For BP (zinc blende), the question is which share of B replaced by Al yields a lattice parameter a of 4.544 Å within 0.050 Å. Calculations with PBE+D3(BJ), carried out in SIESTA 5.4.2, provide the answer. Calculations are available only at the following settings: 0, 25, 75 and 100 %.

We begin at 100 %, where the calculation yields 5.473 Å. With the extreme setting already giving too high a value, the search can only proceed in one direction. The next run therefore uses 75 %, and the value it gives is 5.247 Å. The direction was correct, though the step was not large enough. At 0 %, further on, the value is 4.538 Å. That result is close enough to the target, so no further runs are needed. In total the search took three runs.